We want the biaxial strain in the (001) plane at which the band gap of RbNbO3 (Amm2) comes to 2.637 eV, give or take 0.008 eV, and we are finding it with r2SCAN in GPAW. Before these calculations, we relaxed all structures with PBEsol. The available settings are -4.5, -3, -1.5 and 0 %, and nothing in between can be run.

The first run, at 0 %, gives 2.594 eV.

A value that is too low from the very end of the range narrows things down to one side. Our next run therefore used -3 %, and it returned 2.655 eV.

From the last two points, a straight line hits the target at roughly -2.1 %. The closest setting on offer is -1.5 %, with a result of 2.615 eV.

Between the neighbouring settings -3 % and -1.5 % lies the target of 2.637 eV, and neither result lands within the tolerance. The nearest is -3 % at 2.655 eV. For reference, a straight line through both results hits 2.637 eV at about -2.3 %.